Al2GaN3 (I4/mmm): the strain along [100] under uniaxial stress at which a target band gap is reached

Sought is the strain along [100] under uniaxial stress at which Al2GaN3 (I4/mmm) has a band gap of 3.83 eV (within 0.01 eV). Calculations with HSE06@PBE in GPAW are used for this. The crystal structures had been relaxed with PBEsol before these calculations. The runs are restricted to 0, +1, +2 and +3 %.

First, 0 % is tried. This gives 3.89 eV. Too high a value was returned by the first run, made at an extreme setting. This left settings on a single side, of which +2 % was taken next. It gave 3.83 eV. The target of 3.83 eV is reached within the tolerance. No further settings were tried.